## Selection by maximum zone-centre phonon frequency without LO shift among crystals of space group R3m

The aim is to find which of 11 crystals of space group R3m has a maximum zone-centre phonon frequency without LO shift of 370.67 cm⁻¹, within 20.00 cm⁻¹. The maximum zone-centre phonon frequency without LO shift is calculated for one candidate at a time with PBE in the unnamed plane-wave code.

The mean atomic mass of each candidate is already known and is listed below.

| candidate | mean atomic mass (u) |
|---|---|
| SrCaNCl | 44 |
| Zn3Be2Te3Se2 | 75 |
| SiGe2Pb | 95 |
| YSc3InN5 | 41 |
| Ga5AsP4 | 55 |
| SiGe2Sn | 73 |
| Ca2Zn3Te3Se2 | 82 |
| SnC | 65 |
| Si2Ge5C3 | 46 |
| BaCaTi2O6 | 37 |
| TiZnSeC | 51 |

The choice was guided by a trend found in earlier results for crystals of space group R3m: where the mean atomic mass is higher, the maximum zone-centre phonon frequency without LO shift is mostly lower.

For the first candidate, Si2Ge5C3, the maximum zone-centre phonon frequency without LO shift comes out as 736.46 cm⁻¹. This result is too high, so a crystal with a higher mean atomic mass is taken next: Ca2Zn3Te3Se2, with 82 u. It gives 252.67 cm⁻¹. A linear estimate from the last two results places the target near a mean atomic mass of 73 u. The closest remaining candidate is SiGe2Sn (73 u), which gives 367.31 cm⁻¹. The search concludes with SiGe2Sn, whose value of 367.31 cm⁻¹ meets the target after three runs.